### Search among crystals that contain silicon for a given minimum direct gap

Which of 11 crystals that contain silicon has a minimum direct gap of 3.1 eV, within 0.2 eV? The minimum direct gap is calculated with PBEsol in Quantum ESPRESSO, one candidate at a time.

Each candidate's mean nearest-neighbour distance, as found in earlier calculations, appears in the table below.

| candidate | mean nearest-neighbour distance (Å) |
|---|---|
| Li4SiO4 (Cmcm) | 1.775 |
| Al2SiO5 (P-1) | 1.725 |
| Si7Sn (P-4m2) | 2.389 |
| ZrSiO4 (R-3m) | 1.947 |
| Si9Ge (I-4) | 2.356 |
| MgSiN2 (I-42d) | 1.840 |
| HfSi2SnO8 (Immm) | 1.842 |
| SiGe (I2_12_12_1) | 2.379 |
| CdCuAgSiTe4 (I-4) | 2.605 |
| Si3SnO8 (C2) | 1.651 |
| HfSiO4 (P-42_1m) | 1.835 |

The search is guided by a trend seen in earlier results for crystals that contain silicon: where the mean nearest-neighbour distance is larger, the minimum direct gap is mostly smaller.

1. The search starts with CdCuAgSiTe4, which gives 0.2 eV.
2. Too low, so the search moves to a smaller mean nearest-neighbour distance. The choice is ZrSiO4, with 1.947 Å, which gives 1.5 eV.
3. This is too low, so the next candidate has a smaller mean nearest-neighbour distance: Al2SiO5, at 1.725 Å. It gives 5.6 eV.
4. Drawing a straight line through the last two results gives a mean nearest-neighbour distance of about 1.860 Å. HfSi2SnO8, with 1.842 Å, lies nearest and yields 2.5 eV.
5. A straight line through the two latest results gives about 1.819 Å for the mean nearest-neighbour distance. The nearest candidate left, HfSiO4 at 1.835 Å, gives 3.1 eV.

The result lies within the tolerance, so this crystal is the one sought. The search took five runs.